**Selection of a crystal with a chosen longitudinal speed of sound from crystals that contain calcium**

Which of 9 crystals that contain calcium has a longitudinal speed of sound of 7.87 km/s, within 0.10 km/s? The longitudinal speed of sound is calculated with MACE-MPA-0 in MACE 0.3.16, one candidate at a time. For all candidates, the mean atomic mass is known in advance. The values are as follows.

| candidate | structure | mean atomic mass (u) |
|---|---|---|
| Ca4AlGa3Si4H4 | P3m1 | 32.1 |
| BaCaNb2O6 | P4mm | 45.9 |
| BaCaTi2O6 | P4mm | 36.9 |
| CaMg5W2O12 | P-1 | 36.1 |
| CaLi4N2 | I4_1/amd | 13.7 |
| CaScSi | P4/nmm | 37.7 |
| CaSnO3 | R-3 | 41.4 |
| CaHfO2 | R3m | 62.6 |
| CaLu2S4 | spinel | 74.0 |

In earlier results for crystals that contain calcium, the mean atomic mass and the longitudinal speed of sound mostly move in opposite directions: a higher mean atomic mass comes with a lower longitudinal speed of sound. The search uses this.

1. Starting with CaLu2S4, the result is 4.09 km/s.
2. A value below the target calls for a lower mean atomic mass. The choice is CaLi4N2, whose mean atomic mass is 13.7 u, and its result is 7.81 km/s.

The target was 7.87 km/s. This crystal meets it within the tolerance, so the search stops here.